**Setting the lattice parameter b of Ga5InAs6 (Pm) by share of As replaced by Sn**

This memo records a search for the share of As replaced by Sn at which Ga5InAs6 (Pm) has a lattice parameter b of 4.054 Å, within 0.002 Å, using PBEsol in the unnamed plane-wave code. Only the settings 0, 4.17, 8.33 and 16.67 % can be run.

Starting at 8.33 %, the calculation gives 4.021 Å. Since the result falls short of the target and a single point gives no direction, a probe at 16.67 % follows. It returns 4.009 Å. Since the last step moved away from the target, the next setting is 4.17 %, on the other side. The result is 4.034 Å. The last step went in the right direction but not far enough. The next run is at 0 %, further on. It gives 4.053 Å. The target of 4.054 Å is met within tolerance, and the search stops here.